The task is to find the share of Cd replaced by Be that brings the mean nearest-neighbour distance of CdTe (zinc blende) to 2.4744 Å within 0.0200 Å. I use LDA in Quantum ESPRESSO for each run. For the calculations, I am limited to 0, 25, 75 and 100 %.

At 100 % I obtain 2.4080 Å. I began with the setting at the end of the range. The value there is too low, so the remaining candidates all lie on one side, and I continue with 75 %, which gives 2.4791 Å. The result lies within the tolerance, and I end the search.